# Selecting among crystals that contain indium by effective electron mass

This section follows a search through 12 crystals that contain indium for an effective electron mass of 0.51 mₑ, with a tolerance of 0.02 mₑ, where each candidate was calculated in turn with r2SCAN in VASP.

For each candidate, the band gap is already known from previous calculations and is shown below.

```
candidate	structure	band gap (eV)
GaInS3	P6_3/mmc	0.338
YAl4InN6	Cm	2.823
Al2In2SbAs3	Pm	0.826
Al2InAsP2	P3m1	1.704
YAlIn2N4	I-4	1.548
InF3	R-3c	5.066
Sc5InN6	P4/mmm	0.549
InNO4	P3_121	2.388
AlIn5As2P4	Pmm2	0.998
Cs3RbLi2In2I12	R3m	1.460
LaInAu2O4	C2/m	1.768
Y2AlIn3N6	Cm	0.927
```

Among crystals that contain indium, a larger band gap has mostly gone along with a larger effective electron mass in earlier results, which served as a guide in this search.

For LaInAu2O4, the first candidate, the calculated effective electron mass is 0.45 mₑ. To raise the value, the search moves to a larger band gap and takes InNO4 (2.388 eV), which gives 0.33 mₑ. With InNO4, the value moves away from the target rather than toward it, so the band gap cannot be the whole story. The search therefore continues. As the result falls short of the target, YAl4InN6, with a larger band gap of 2.823 eV, is calculated next and gives 0.31 mₑ. Against the expected trend, the result for YAl4InN6 lies further from the target, a sign that more than the band gap matters. The search proceeds. Being too low, the result leads to InF3, a candidate with a larger band gap of 5.066 eV. Its calculation gives 0.50 mₑ. That matches 0.51 mₑ within the tolerance, so this crystal is the one being looked for.